## Screening crystals of two elements by their band gap

We wish to identify which of 13 crystals of two elements comes within 0.200 eV of a band gap of 5.525 eV. Each candidate is calculated separately in PySCF 2.15.1 with revPBE. The crystal structures used here had previously been relaxed with PBE.

The table below gives the mean atomic mass of each candidate, which is known in advance.

\begin{tabular}{lr}
\hline
candidate & mean atomic mass (u) \\
\hline
Si4Sn (R-3m) & 46 \\
GaN (zinc blende) & 42 \\
ZrO2 (Pca2\_1) & 41 \\
BN (wurtzite) & 12 \\
SiGe (P3m1) & 50 \\
ZnPt3 (Cu3Au type) & 163 \\
Cu2Sb (P4/nmm) & 83 \\
ScN (P6\_3/mmc) & 29 \\
LaBi (rock salt) & 174 \\
SiGe3 (P3m1) & 61 \\
TaIn (CsCl type) & 148 \\
InSn (NiAs type) & 117 \\
BaCu (P6\_3/mmc) & 100 \\
\hline
\end{tabular}

For crystals of two elements, earlier results suggest a simple rule: where the mean atomic mass is higher, the band gap is mostly smaller. We let this rule guide the search.

Our starting candidate is LaBi, whose band gap is found to be 0.000 eV. Since the value is too low, the next candidate should have a lower mean atomic mass. We take BN (12 u) and find 5.387 eV. This is the crystal we were looking for, and the search ends here after two runs.